## K2LuAgCl6 (Fm-3m): finding the pressure that gives the wanted minimum direct gap

Here we look for a pressure that brings the minimum direct gap of K2LuAgCl6 (Fm-3m) to 4.10 eV. The tolerance is 0.01 eV. The runs use PBE in the unnamed plane-wave code. Keep the available settings in mind. They are 0, 1, 2 and 4 GPa, and nothing in between.

At 0 GPa, the first run gives 3.84 eV. The first run sat at one end of the settings, and the value was too low. There is nowhere to go but the other way. So the next run uses 2 GPa, which gives 3.98 eV.

From the last two runs, a linear estimate puts the target at about 3.7 GPa. We take 4 GPa, the closest available. It gives 4.10 eV. The search ends here, after three runs, since this result meets the target within the tolerance.